Setting the lattice parameter c of Zr3TiO8 (P-4m2) through the pressure

We search for the pressure that brings the lattice parameter c of Zr3TiO8 (P-4m2) to 10.2592 Å ± 0.0080 Å. All runs use PBEsol in VASP. Only the settings 0, 2, 4 and 6 GPa can be used.

First run: 0 GPa, giving 10.3196 Å. So far the value is too high. We know that pressure usually shortens the lattice parameters. The search therefore moves to 4 GPa and obtains 10.2144 Å. From a straight line through the last two points, the target lies at about 2.3 GPa. The run at 2 GPa gives 10.2646 Å. That is close enough to 10.2592 Å. No further runs are needed.

The full list of runs is given below, in run order.

\begin{tabular}{lr}
\hline
pressure (GPa) & c (Å) \\
\hline
0 & 10.3196 \\
4 & 10.2144 \\
2 & 10.2646 \\
\hline
\end{tabular}